Here we have 9 crystals of space group Pbcn. We want one whose volume per atom is 14.228 Å³, give or take 0.200 Å³. The runs use MACE-MPA-0 in MACE 0.3.16, one candidate at a time.

We start from the mean atomic mass, which is known for all candidates:

\begin{tabular}{lr}
\hline
candidate & mean atomic mass (u) \\
\hline
GeO2 & 34.9 \\
Nb2C & 65.9 \\
In2O3 & 55.5 \\
SiO2 & 20.0 \\
SnO2 & 50.2 \\
PbO2 & 79.7 \\
VO2 & 27.6 \\
TiSe2 & 68.6 \\
Ga2O3 & 37.5 \\
\hline
\end{tabular}

For crystals of space group Pbcn, earlier results link mean atomic mass and volume per atom. Where the mean atomic mass is higher, the volume per atom is mostly larger too. This helps us pick candidates. We start with Ga2O3. The result is 9.714 Å³. Too low. We need a higher mean atomic mass, so we take In2O3 (55.5 u). It gives 12.809 Å³. Linear estimate puts the mean atomic mass at about 63.8 u, so Nb2C (65.9 u) is next. It gives 14.091 Å³. This is the crystal we want. It took three runs to find it.